This search goes through 9 crystals that contain oxygen looking for an effective electron mass of 0.26 mₑ, within 0.02 mₑ. We run LAK in VASP 6.6.1 on one candidate at a time. Before these calculations, we relaxed all structures with HSE06.

Here is the band gap of every candidate, as found in earlier calculations.

| candidate | structure | band gap (eV) |
|---|---|---|
| Sc2InCu3O6 | C2/m | 2.3 |
| Cd4SiGeO8 | P2/m | 1.7 |
| AlHgNO | Pmma | 2.4 |
| Cd4SiSnO8 | P2/m | 1.5 |
| Nb2O5 | C2/m | 2.9 |
| ScIn2Cu3O6 | C2/m | 1.6 |
| ZnAlNO | Pmc2_1 | 2.8 |
| TiSiO4 | P6_3mc | 4.8 |
| GeO2 | I-42d | 4.7 |

Among crystals that contain oxygen, a larger band gap has mostly gone with a larger effective electron mass in earlier results, so that is our guide here.

Our first calculation, for Sc2InCu3O6, gives 0.75 mₑ. That is too high, so we moved to a crystal with a smaller band gap: ScIn2Cu3O6, at 1.6 eV. It gives 0.62 mₑ. To bring the value down to the target, we chose a crystal with a smaller band gap, namely Cd4SiSnO8 at 1.5 eV. The result is 0.21 mₑ. After three runs, we have not found the crystal we were looking for. The results and the search rule point to a band gap between 1.5 eV and 1.6 eV, aiming at 0.26 mₑ, yet no candidate left to try has a value there. Of everything computed, Cd4SiSnO8 came closest with 0.21 mₑ.